**Screening crystals that contain tin for a target minimum direct gap**

This search looks for a crystal with a minimum direct gap of 2.0 eV, within 0.1 eV, among 13 crystals that contain tin. Each candidate in turn gets a PBEsol calculation in the unnamed plane-wave code.

We already know the mean atomic mass of each candidate. The values follow.

| candidate | mean atomic mass (u) |
|---|---|
| Ge2SnN4 (R3m) | 45.7 |
| ZnAg2SnS4 (Pmn2_1) | 66.0 |
| Be4SnSe4S (Imm2) | 50.3 |
| Ge2SnTe2Se (P1) | 99.7 |
| Na6WSnO8 (P2) | 35.5 |
| SrSnO3 (I4/mcm) | 50.9 |
| Ca2SnO4 (Imma) | 37.6 |
| BaSrZrSnO6 (Pmmm) | 53.1 |
| ZrSn2N4 (R3m) | 55.0 |
| SrHfTiSnO6 (Pmm2) | 52.9 |
| HfSiSnO6 (P2) | 46.8 |
| Si3SnO8 (Immm) | 27.6 |
| SiSn3O8 (C2) | 42.7 |

The choice follows a trend in earlier results for crystals that contain tin: where the mean atomic mass is higher, the minimum direct gap is mostly smaller.

First, we calculate Si3SnO8 and obtain 3.6 eV.

The result lies above the target. We move to a higher mean atomic mass and take SrSnO3 (50.9 u), which yields 1.9 eV.

This crystal is the one the search looks for, so the search ends here.